The aim is to find the pressure that brings the lattice parameter a of SrO (rock salt) to 5.03 Å within 0.01 Å, using PBEsol calculations performed in Quantum ESPRESSO 7.5. The available runs are restricted to the settings 0, 3, 6, 9 and 12 GPa.

The search starts at 0 GPa, where the result is 5.12 Å.

It is known that pressure usually shortens the lattice parameters. With the present value too high, the appropriate next setting is 6 GPa, and it gives 5.03 Å. This meets the target within the tolerance, and the search is concluded.